## SnPbO2 (P4/nmm): biaxial strain in the (001) plane required for a given volume per atom

The biaxial strain in the (001) plane at which the volume per atom of SnPbO2 (P4/nmm) equals 18.858 Å³, to within 0.030 Å³, is found by calculations in VASP with PBE+D3(BJ). Only the following settings are available for calculation: -1.6, -0.8, 0, +0.8 and +1.6 %.

Starting at 0 % gives 19.001 Å³.
With the value too high, the next setting is chosen on the side indicated by physics: stretching a crystal usually gives it more volume. This gives -1.6 %, with the result 18.720 Å³.
Fitting a straight line to the last two runs gives roughly -0.81 %. The closest setting is -0.8 %, where the value is 18.860 Å³.
This meets the target 18.858 Å³ within the tolerance. The search ends, having taken three runs.